Solution: choosing the biaxial strain in the (100) plane that gives Zr2Nb3C2N3 (I4mm) its wanted in-plane stress

The task is to find the biaxial strain in the (100) plane at which Zr2Nb3C2N3 (I4mm) has an in-plane stress of -15.33 GPa, within 2.00 GPa. The runs use PBE in VASP 6.6.1. The setting must be one of -3, -1.5, +1.5 and +3 %, as no other runs are possible.

Run one is made at +1.5 % and gives 7.11 GPa. Known from physics: more stretching needs more tensile stress. With the current value too high, the search moves to -3 % and obtains -16.72 GPa. That result is close enough to the target of -15.33 GPa, and the search stops after two runs.